At which biaxial strain in the (0001) plane does the band gap of YGaN2 (P3m1) come to 0.758 eV, within 0.020 eV? This was determined from LDA (VWN) calculations in FLEUR MaX-R8.1. Structural relaxation had been carried out beforehand with PBEsol. Within this study, runs can be made at -2.4, -1.2, 0, +1.2 and +2.4 % and at no other setting.

The first run, at 0 %, gives 0.929 eV. To establish a direction after this too-high value, we calculated at +2.4 %, obtaining 0.558 eV. At +1.2 %, the setting closest to the linear estimate of +1.1 %, the result is 0.748 eV. This lies within the tolerance, and the search for 0.758 eV ended after three runs.

Below, each run discussed in this section is listed in the sequence in which it was made.

| strain (%) | band gap (eV) |
|---|---|
| 0 | 0.929 |
| 2.4 | 0.558 |
| 1.2 | 0.748 |